Thickness of a film with (010) faces as a control on the ionisation energy of AlGaIn2P4 (Cm)

This search targets an ionisation energy of 5.34 eV, within 0.01 eV, for AlGaIn2P4 (Cm). The variable is the thickness of a film with (010) faces, and PBEsol calculations in SIESTA supply each value. Before these calculations, the crystal structures had been relaxed with r2SCAN. We restrict the runs to 4, 6, 8 and 10 Å, and no intermediate settings are computed.

The search starts at 4 Å, where the result is 5.56 eV.

With the first run at the edge of the range and its value too high, every remaining candidate lies on one side. The search turns to 6 Å and obtains 5.36 eV.

The direction is right, but the step falls short. At 8 Å, further along, we obtain 5.34 eV.

The value now falls within the tolerance, which ends the search after three runs.

The following table collects each run in turn, from first to last.

| thickness (Å) | ionisation energy (eV) |
|---|---|
| 4 | 5.56 |
| 6 | 5.36 |
| 8 | 5.34 |